This section follows a search among 11 carbon-doped crystals that contain nitrogen for a substitution energy of 0.92 eV, within 0.10 eV, in which the candidates are calculated one at a time with PBEsol in the unnamed plane-wave code. Previous calculations have already established the change in volume per atom of the candidates, and these values are listed here.

| candidate | crystal structure | defect | change in volume (%) |
|---|---|---|---|
| TiSi2Ge3N8 | Pm | C-doped, cell of 42 atoms | 0.862 |
| Zr3InN2 | P6_3/mmc | C-doped, cell of 36 atoms | 0.591 |
| ZnAlNO | Pca2_1 | C-doped, cell of 32 atoms | 1.051 |
| Zr5HfN6 | P2/m | C-doped, cell of 24 atoms | 0.660 |
| NaLiAsPN4 | I-4 | C-doped, cell of 32 atoms | 1.273 |
| ScInN2 | Pmn2_1 | C-doped, cell of 32 atoms | 0.803 |
| ZrHfN2 | Pm | C-doped, cell of 24 atoms | 0.632 |
| Al2InN3 | Cm | C-doped, cell of 36 atoms | 0.730 |
| Hf3Ge3N8 | Imm2 | C-doped, cell of 28 atoms | 1.291 |
| ZrMoN2 | P-6m2 | C-doped, cell of 36 atoms | 0.198 |
| AlN | zinc blende | C-doped, cell of 54 atoms | 0.691 |

Among carbon-doped crystals that contain nitrogen, a larger change in volume per atom has mostly gone together with a higher substitution energy in earlier results. The search makes use of this tendency. For the first candidate, C-doped ZnAlNO, the substitution energy is found to be 4.72 eV. Being too high, this points towards a smaller change in volume per atom. The candidate C-doped ZrMoN2, with a change in volume per atom of 0.198 %, gives 0.91 eV. With this value inside the tolerance, the crystal in question has been found.